Here we have 11 crystals of four elements, and we want the one whose mean nearest-neighbour distance is 2.5950 Å, within 0.0300 Å. We'll compute mean nearest-neighbour distance candidate by candidate with rev-vdW-DF2 in VASP 6.6.1. We already have the mean atomic mass for every candidate, listed below.

| candidate | structure | mean atomic mass (u) |
|---|---|---|
| NbReTe2S2 | Pmn2_1 | 99.7 |
| AlIr3Pb2I2 | Imm2 | 159.0 |
| Zr2HfVS8 | P3m1 | 55.7 |
| ZrHfSeS3 | P3m1 | 74.1 |
| Si5GeSnC5 | P3m1 | 32.7 |
| PtMoSnSe6 | R3 | 98.2 |
| CuH4Cl2O2 | Pmna | 18.9 |
| HfSn3Se5S3 | P3m1 | 85.5 |
| VNiBr2N2 | P-6m2 | 49.6 |
| TiMoTeSe3 | P2_1/m | 84.7 |
| Tl6SbPO6 | Cm | 105.4 |

In crystals of four elements, the trend from earlier results is that the mean nearest-neighbour distance is mostly larger where the mean atomic mass is higher. We'll let that guide the choice.

We begin with Si5GeSnC5 and get a mean nearest-neighbour distance of 1.9701 Å.

Too low. Next is HfSn3Se5S3, whose mean atomic mass is higher at 85.5 u, and it gives 2.6582 Å.

A linear estimate from the last two runs points to a mean atomic mass of around 80.7 u. So next is TiMoTeSe3, at 84.7 u, and the result is 2.5831 Å.

That's within the tolerance of the target, so we have found our crystal.